## Finding the biaxial strain in the (001) plane that gives MoO3 (P2_1/m) a chosen volume per atom

What biaxial strain in the (001) plane brings the volume per atom of MoO3 (P2_1/m) to 12.996 Å³? We accept anything within 0.020 Å³ and find it with rVV10 calculations in the unnamed code. The list of possible settings is short: 0, +1.5, +3 and +4.5 %. Nothing outside that list can be run.

At 0 %, our first calculation comes out at 12.910 Å³. The value so far is too low. We know that stretching a crystal usually gives it more volume, so the next setting should be on the side this points to. That is +3 %, and it gives 13.125 Å³. Putting a straight line through the last two results puts the target at roughly +1.2 %. The closest setting is +1.5 %, and there we get 13.008 Å³. This is close enough to 12.996 Å³, and we can stop after three runs.